## Solution: the biaxial strain in the (0001) plane needed for a given band gap of SiC (wurtzite)

The task is to find the biaxial strain in the (0001) plane at which SiC (wurtzite) has a band gap of 2.05 eV, to within 0.01 eV. The band gap is calculated with PBEsol in VASP 6.6.1. Keep in mind that the crystal can be computed at -1, -0.5, 0, +0.5 and +1 % only.

We start at 0 %. The result is 2.12 eV.
The value is above the target. With only one run, the direction is not yet known, so we try −1 % as well and obtain 1.98 eV.
A linear estimate based on the last two runs gives about −0.50 %. Running at the nearest setting, −0.5 %, yields 2.05 eV.
Since this value lies within the tolerance, no further run is needed.